Target: a band gap of 2.04 eV, give or take 0.10 eV. Candidates: 8 crystals of three elements. Method: evGW@r2SCAN in VASP 6.6.1, one crystal per run. All structures were first relaxed with r2SCAN+D3(BJ). The calculations here then started from them.

Each candidate with its mean atomic mass, which we already have:

```
candidate        mean atomic mass (u)
Al2TeSe (R3m)                   65.13
Ga2TeSe (R3m)                   86.50
H3C4S (P2_1/c)                  10.39
TeH3C4 (P2_1/c)                 22.33
H3C4O (P2_1/c)                   8.38
H2C7S6 (P-1)                    18.56
In2TeSe (R3m)                  109.05
In2TeSe (Cm)                   109.05
```

Earlier results on crystals of three elements link the two properties. Where the mean atomic mass is higher, the band gap is mostly smaller, and this guides which candidate to try.

1. Starting with In2TeSe (Cm), we get a band gap of 1.36 eV.
2. Since that is too low, we pick a crystal with a lower mean atomic mass, namely Ga2TeSe at 86.50 u. It gives 1.54 eV.
3. A straight line through the last two results puts the target at a mean atomic mass of about 23.86 u. Of the candidates left, TeH3C4 comes nearest, at 22.33 u, and gives 3.90 eV.
4. On a straight line through the last two points, the target needs a mean atomic mass of roughly 72.90 u. Nearest among those left: Al2TeSe, at 65.13 u. It gives 2.06 eV.

So this is the crystal we were looking for.